This brief searches 12 crystals that contain barium for one whose transverse speed of sound is 1.689 km/s, to within 0.040 km/s. Each candidate is calculated in turn with PET-OMAD-S, using UPET 0.3.1. The table below lists the mean atomic mass of each candidate, which is already known.

```
candidate	mean atomic mass (u)
Ba2TeS (P4/mmm)	108.6
BaGe2 (CdI2 type)	94.2
Ba3Zn2Cd (P-3m1)	109.2
BaAl4 (Fmmm)	49.1
BaAgSF (P4/nmm)	74.1
Ba5Ge3H (I4/mcm)	100.6
BaIn2 (P4/nmm)	122.3
BaSrCa2Sn2 (Pmn2_1)	90.4
BaPb3Se4 (Pm-3m)	134.4
Ba4BiSb (I4mm)	146.7
BaAlGa (P-6m2)	78.0
BaSrO2 (P-3m1)	64.2
```

The choice here is guided by earlier results for crystals that contain barium: a higher mean atomic mass mostly comes with a lower transverse speed of sound.

The search begins with Ba2TeS. Its transverse speed of sound is 2.021 km/s.

To bring the value down, the search moves to a higher mean atomic mass. With 134.4 u, BaPb3Se4 is chosen, and it gives 1.692 km/s.

This crystal meets the target within the tolerance, which ends the search after two runs.